# Finding the biaxial strain in the (0001) plane that gives CsMnI3 (P6_3/mmc) a chosen mean nearest-neighbour distance

We look for the biaxial strain in the (0001) plane that gives CsMnI3 (P6_3/mmc) a mean nearest-neighbour distance of 3.170 Å, to within 0.002 Å. Each run is a PBE calculation in GPAW. Each run must use one of the listed settings. These are 0, +1, +2 and +3 %.

First try: 0 %. This gives 3.164 Å. Our value is too low. Because stretching a crystal usually moves its atoms apart, the search moves toward +2 %. That run gives 3.185 Å. By a straight line through the last two points, the target lies at about +0.6 %. The run at +1 %, the nearest setting, gives 3.174 Å. So no available setting works. The neighbours 0 % and +1 % bracket 3.170 Å, but both results fall outside the tolerance. +1 % is closest, with 3.174 Å. A straight line through the two results meets the target at roughly +0.6 %.

Here are the runs, in the order in which they were carried out.

```
strain (%)  mean nearest-neighbour distance (Å)
0                                         3.164
2                                         3.185
1                                         3.174
```